Setting the mean nearest-neighbour distance of TiCl2F2 (Cmmm) through the biaxial strain in the (010) plane

The task is to find the biaxial strain in the (010) plane at which TiCl2F2 (Cmmm) has a mean nearest-neighbour distance of 2.0505 Å, within 0.0010 Å, using r2SCAN+D3(BJ) in VASP 6.6.1. Calculations are available only at the following settings: -1, -0.5, 0, +0.5 and +1 %.

The first run, at +0.5 %, gives 2.0605 Å.

The value so far is too high. Since stretching a crystal usually moves its atoms apart, the next run uses -0.5 %, which gives 2.0500 Å.

The result meets the target of 2.0505 Å within the tolerance, so no further run is needed. The search took two runs.